**Adjusting biaxial strain in the (0001) plane to reach a set volume per atom for BN (wurtzite)**

This section looks for the biaxial strain in the (0001) plane at which the volume per atom of BN (wurtzite) is 6.02 Å³, within 0.02 Å³. All runs use PBE+D3(BJ) in VASP. Calculations can be carried out only at the following settings: -0.75, 0, +0.75 and +1.5 %.

A first run at 0 % yields 5.88 Å³. So far the result is too low, and stretching a crystal usually gives it more volume. This points to +1.5 % as the next setting, which yields 6.05 Å³.

Since the results at 0 % and +1.5 % bracket the target, +0.75 % is tried next and gives 5.96 Å³. None of the available settings gives a result within the tolerance. The target of 6.02 Å³ falls between the results of the neighbouring settings +0.75 % and +1.5 %. +1.5 % is the closer of the two, with 6.05 Å³, and a straight line between both results meets the target at about +1.25 %.

All runs described above are listed below in the order in which they were made.

| strain (%) | volume per atom (Å³) |
|---|---|
| 0 | 5.88 |
| 1.5 | 6.05 |
| 0.75 | 5.96 |